Among 13 crystals of space group R-3m, we look for one whose elastic constant C11 equals 395 GPa, within 20 GPa, calculating one candidate after another with GFN1-xTB in tblite.

The following table lists the mean nearest-neighbour distance for each candidate, taken from earlier calculations.

| candidate | mean nearest-neighbour distance (Å) |
|---|---|
| Si5GeN8 | 1.852 |
| Si5CN8 | 1.818 |
| CuAg3Br4 | 2.847 |
| Ti5C2N3 | 2.076 |
| AlP | 2.396 |
| SiC4 | 1.620 |
| Ti4VC5 | 2.105 |
| In4AsP3 | 2.690 |
| CuAg3Br2Cl2 | 2.761 |
| Si5PbN8 | 1.874 |
| GeC | 1.796 |
| Si5SnN8 | 1.848 |
| CuAg3I4 | 3.004 |

For crystals of space group R-3m, earlier results indicate that the mean nearest-neighbour distance and the elastic constant C11 mostly move in opposite directions. The search therefore picks candidates by their mean nearest-neighbour distance.

A calculation on Si5SnN8 opens the search and returns 450 GPa.

This is too high, so the next candidate has a larger mean nearest-neighbour distance: Ti5C2N3, at 2.076 Å. It gives 406 GPa.

The search therefore ends with this crystal as the one sought.